Finding the strain along [0001] under uniaxial stress that gives Si3Ge2Sn (P3m1) a chosen transverse strain

In this part I wanted to find out at which strain along [0001] under uniaxial stress the transverse strain of Si3Ge2Sn (P3m1) reaches −0.151 %, within 0.020 %. To answer this I ran calculations with PBE in GPAW. My calculations are limited to the settings -1, -0.5, +0.5 and +1 %.

My first run, at −0.5 %, gave 0.095 %. The value so far was too high. Since a crystal that is stretched in one direction usually shrinks across it, I moved to +1 %, which gave −0.190 %. Because the target fell between the values at −0.5 % and +1 %, I picked +0.5 % as a point in between, which gave −0.094 %. My search ended without a suitable setting. The target of −0.151 % falls between the results of +0.5 % and +1 %, and since these are neighbours, there is nothing in between to try. The closest result is −0.190 %, for +1 %. Interpolating linearly, I would expect the target at about +0.80 %.